Which of the crystals that contain ruthenium has the wanted density of states near the Fermi level

There are 8 crystals that contain ruthenium to choose from. We look for one with a density of states near the Fermi level of 0.963 states/eV per atom, within 0.030 states/eV per atom, calculating one candidate at a time with BLYP in SIESTA. A separate relaxation with PBEsol supplied the crystal structures. We know the mean atomic mass of all candidates beforehand. It is given in the table.

| candidate | mean atomic mass (u) |
|---|---|
| Al2CuRu (P4/mmm) | 54.6 |
| NiPtRu6 (P-6m2) | 107.5 |
| BaSrRu2O6 (Fm-3m) | 52.3 |
| CoIr2Ru2 (R3m) | 129.1 |
| Zr2VRu3Si3 (Amm2) | 69.0 |
| NiRu (R-3m) | 79.9 |
| LaScRuBiO6 (R3) | 59.0 |
| NbCo3Cu3Ru (P-4m2) | 70.2 |

Earlier work on crystals that contain ruthenium shows a common tendency. Those with the higher mean atomic mass mostly also have the higher density of states near the Fermi level. The next candidate is chosen with this in mind.

We begin with BaSrRu2O6, which gives 0.495 states/eV per atom. The next candidate, NiRu, has a higher mean atomic mass of 79.9 u, since the last result was too low. It gives 1.333 states/eV per atom. The straight line through the previous two results points to a mean atomic mass of about 67.7 u. The nearest candidate left is Zr2VRu3Si3, whose mean atomic mass is 69.0 u. The result is 0.608 states/eV per atom. A straight line through the last two results puts the target at a mean atomic mass of about 74.3 u. Among the remaining candidates, NbCo3Cu3Ru comes nearest with 70.2 u, and it gives 0.954 states/eV per atom. The target is reached with NbCo3Cu3Ru, which gives 0.954 states/eV per atom.